For TiTaO4 (I-4m2), which strain along [100] under uniaxial stress gives a transverse strain of -0.69 %, within 0.09 %? We answer this with calculations in MACE 0.3.16, using MACE-MPA-0. Runs are possible at -2, -1, +1 and +2 % and at no other settings.

We begin at +2 %, which gives -0.97 %. As things stand the result is too low. We know that a crystal that is stretched in one direction usually shrinks across it, and this points towards +1 %. That setting gives -0.52 %. Since +1 % and +2 % are adjacent settings whose results lie on opposite sides of -0.69 %, and neither is close enough, no setting satisfies the tolerance. The best available is +1 %, which gives -0.52 %. Linear interpolation suggests the target would lie at about +1.4 %.